The question is at which strain along [001] under uniaxial stress the transverse strain of HfTi2VO8 (Pmmm) reaches 0.328 %, within 0.030 %. I answered it with MACE-MPA-0 calculations in MACE. The settings available are -2, -1, +1 and +2 %. No other values can be run.

I started at -1 %, which gives 0.149 %.

The value so far is too low. Since a crystal that is stretched in one direction usually shrinks across it, the next setting to try is -2 %, and that gives 0.311 %. That is within the tolerance, so the search stops here.